The search covers 9 tellurium vacancies, looking for a defect formation energy of 2.51 eV with a tolerance of 0.05 eV. Each candidate is calculated separately with rVV10 in the unnamed code. The table below lists the maximum shift of a host atom of every candidate, taken from earlier calculations.

| candidate | crystal structure | defect | max. shift of a host atom (Å) |
|---|---|---|---|
| ZrMoTe4 | P2_1/m | Te vacancy (site 4 of 4), cell of 23 atoms | 0.20 |
| ReMo3Te8 | Pmm2 | Te vacancy (site 4 of 4), cell of 23 atoms | 0.13 |
| Ge2SnSb6Te9S3 | Cm | Te vacancy (site 6 of 6), cell of 41 atoms | 0.41 |
| W2Mo2Te5Se2S | Cm | Te vacancy (site 5 of 5), cell of 23 atoms | 0.18 |
| GeSb2Te2Se2 | R3m | Te vacancy (3-fold site), cell of 27 atoms | 0.23 |
| Ge3SnTeSe3 | Pm | Te vacancy, cell of 31 atoms | 0.53 |
| V2Mo2Te7Se | P3m1 | Te vacancy (site 6 of 7), cell of 35 atoms | 1.72 |
| VMoTe3S | P3m1 | Te vacancy (site 1 of 3), cell of 23 atoms | 1.21 |
| WMo3Te4S4 | P3m1 | Te vacancy (site 3 of 4), cell of 35 atoms | 0.24 |

Among tellurium vacancies, a larger maximum shift of a host atom mostly goes with a lower defect formation energy, according to earlier results. The search uses this trend to pick the next candidate. For the Te vacancy in ReMo3Te8, the first candidate, the result is 2.62 eV. The next candidate, the Te vacancy in GeSb2Te2Se2, has a larger maximum shift of a host atom of 0.23 Å, chosen because the last result was too high. Its result is 1.40 eV. Following a straight line through the two latest results, the target lies at a maximum shift of a host atom near 0.14 Å, so the Te vacancy in W2Mo2Te5Se2S (0.18 Å), the nearest remaining candidate, is tried and gives 2.11 eV. At this point the search is closed without a result. Its guiding rule and the values obtained so far require maximum shift of a host atom between 0.13 Å and 0.18 Å. The untried candidates all lie outside this window. The nearest computed value was the Te vacancy in ReMo3Te8's, at 2.62 eV.